Using UPET with PET-OMat-S, we search for the biaxial strain in the (10-10) plane that gives Si3N4 (P31c) a mean nearest-neighbour distance of 1.750 Å, accepting any result within 0.001 Å of this value. Within the present set of calculations, the setting can take only the values 0, +0.8, +1.6 and +2.4 %, and values in between are not accessible.

Starting at +2.4 %, we obtain 1.754 Å.

As the current result is too high and stretching a crystal usually moves its atoms apart, the search continues on the side this indicates, with +1.6 %. That run gives 1.750 Å. Since this falls inside the tolerance, the search ends, after two runs in total.